Goal for TaVSiC (R3m): find the biaxial strain in the (0001) plane at which its Fermi velocity reaches 3.54 ×10⁵ m/s, within 0.01 ×10⁵ m/s. We calculate this with PBE in CP2K 2026.2. The available settings are limited to 0, +0.75, +1.5 and +2.25 %, and the answer must be sought among these.

Starting point 0 %, result 3.48 ×10⁵ m/s. First run was at the edge of the available settings, and the value fell short. That leaves only settings on one side to try. Running +1.5 % next: 3.60 ×10⁵ m/s. From a straight line through the two latest results, the target should be near +0.75 %. At +0.75 %, the closest option, the result is 3.54 ×10⁵ m/s. Close enough to 3.54 ×10⁵ m/s, so we're done.